**Search over strain along the line at right angles to a shortest lattice vector under uniaxial stress for a prescribed minimum direct gap of GeSb2Te3Se (single layer)**

Objective: find the strain along the line at right angles to a shortest lattice vector under uniaxial stress at which the minimum direct gap of GeSb2Te3Se (single layer) reaches 0.955 eV within 0.010 eV. Each run is a GLLB-SC calculation in GPAW 26.7.0. Structures used in these calculations had been relaxed with PBEsol. Runs are available only at the following settings: 0, +1.2, +2.4 and +3.6 %.

Starting at 0 %, the result is 1.249 eV.

The initial run, at the outermost available setting, gave a value that is too high. One side of the range is left. +1.2 % is tried next and yields 1.192 eV.

The target has not yet been reached in the direction of the last step, so the setting is moved further, to +2.4 %. Result: 1.078 eV.

A straight line through the last two runs reaches the target at about +3.7 %. The nearest available setting is +3.6 %, which gives 0.961 eV.

The tolerance is met. No further runs are made.